Consider MoSeS (P6_3mc). Calculations with LDA in CP2K 2026.2 are used to find the strain along [1-100] under uniaxial stress at which its volume per atom equals 18.329 Å³, to within 0.020 Å³. In this exercise the calculations can be carried out only at the settings -0.8, 0, +0.8 and +1.6 %, so the answer must be chosen from among these values.

At 0 %, the starting point, the result is 18.209 Å³. At this stage the value is too low. It is known that stretching a crystal usually gives it more volume, and so the setting +1.6 % should bring the value closer to the target. The run gives 18.382 Å³. The straight line through the two latest runs meets the target at about +1.11 %. Taking the nearest available setting, +0.8 %, we find 18.296 Å³. No available setting meets the tolerance. The target of 18.329 Å³ lies between the results for the neighbouring settings +0.8 % and +1.6 %, but both miss it by too much. Of the two, +0.8 % comes closest, giving 18.296 Å³, and a straight-line interpolation between them places the target at about +1.11 %.